I searched for the strain along [1-100] under uniaxial stress that gave MoS2 (P6_3/mmc) a minimum direct gap of 2.96 eV within 0.01 eV, calculating each setting with PBE0 in PySCF. All structures had been relaxed with PBE+D3(BJ) first, and the calculations here were done on those. Runs were possible at -2, -1, 0, +1 and +2 % and at no other settings.

The starting point was 0 %, and the run there gave 2.90 eV. This was too low. With only one result I could not tell which way to move, so the second run was at +2 %, giving 2.79 eV. A linear estimate from the previous two points gave about -1.1 %. I ran the nearest available setting, -1 %, which gave 2.95 eV. Since that was close enough to 2.96 eV, no further runs were needed.